Which thickness of a film with (11-20) faces gives GaAlN2 (R3m) an electron affinity of 3.611 eV, within 0.020 eV? Calculations with HSE06@PBE in GPAW 26.7.0 settle this. We take the structures from an earlier relaxation with PBEsol. The workflow accepts only 4.7, 6.3, 7.8 and 9.4 Å as settings, so the answer has to come from this list.

At 6.3 Å, the first calculation yields 3.352 eV.

The value is too low. With only one run we cannot tell the direction, so a second run at 7.8 Å follows and gives 3.315 eV.

We move away from the target, so the next run goes the other way, to 4.7 Å, and yields 3.622 eV.

This meets the target of 3.611 eV: 4.7 Å gives 3.622 eV, after three runs in all.